A crystal with a target longitudinal speed of sound from a set of crystals that contain nickel

Among 10 crystals that contain nickel, we search for one with a longitudinal speed of sound of 5.08 km/s, within 0.05 km/s. Candidates are calculated one at a time with MACE-MPA-0 in MACE 0.3.16. Earlier calculations give the volume per atom of each candidate, listed below.

| candidate | structure | volume per atom (Å³) |
|---|---|---|
| VNiPt | P4/nmm | 15.12 |
| ScNiBi | half-Heusler | 20.47 |
| ZrHfCo3NiSi4 | P2 | 13.57 |
| TaNi2Si2 | I4/mmm | 12.74 |
| Ni3Tc | Cu3Au type | 11.96 |
| Co2NiCu | Imm2 | 11.18 |
| Al5Ni2CuPtIr | Cm | 14.41 |
| Ni5Cu | Cm | 11.05 |
| Fe2Ni4PdPt | Pmm2 | 12.48 |
| Co5NiIr2 | C2/m | 12.06 |

In crystals that contain nickel, earlier results link a larger volume per atom mostly to a lower longitudinal speed of sound. This trend guides which candidate comes next.

Fe2Ni4PdPt comes first and gives 5.45 km/s. Too high, so we move to a larger volume per atom: Al5Ni2CuPtIr, with 14.41 Å³, gives 5.28 km/s. Since the value exceeds the target, VNiPt follows, with a larger volume per atom (15.12 Å³) and a result of 4.00 km/s. Search outcome: none found. The rule guiding the search, together with the values obtained so far, points to a volume per atom from 14.41 Å³ to 15.12 Å³. None of the remaining candidates lies in this interval. The nearest value, 5.28 km/s, was obtained for Al5Ni2CuPtIr.